Among 8 crystals that contain fluorine, we searched for one with a minimum direct gap of 2.3 eV, within 0.1 eV, calculating one candidate at a time with SIESTA 5.4.2 at the LDA+U level.

From earlier calculations, the volume per atom is available for all candidates. These values are listed below.

| candidate | volume per atom (Å³) |
|---|---|
| Ti2BrN2F (Pmm2) | 14.31 |
| FeF2 (rutile) | 11.58 |
| BaAgSF (P4/nmm) | 19.62 |
| NiF2 (rutile) | 10.55 |
| BaCuSF (P4/nmm) | 17.93 |
| MnF2 (rutile) | 12.53 |
| MgF2 (rutile) | 10.65 |
| ZnF2 (rutile) | 11.11 |

Earlier results for crystals that contain fluorine show that those with a larger volume per atom mostly have a smaller minimum direct gap. This guides the choice among the candidates.

1. A first calculation for BaAgSF gives 1.6 eV.
2. Since the result falls short of the target, we moved to a smaller volume per atom and calculated Ti2BrN2F (14.31 Å³), obtaining 1.1 eV.
3. The value for Ti2BrN2F departs further from the target, against the expected trend, so the volume per atom is evidently not the only factor. Being too low, this led us to a candidate with a smaller volume per atom, namely FeF2 (11.58 Å³), for which the calculation gives 2.3 eV.

This matches the target of 2.3 eV within the tolerance, so this crystal is the one in question.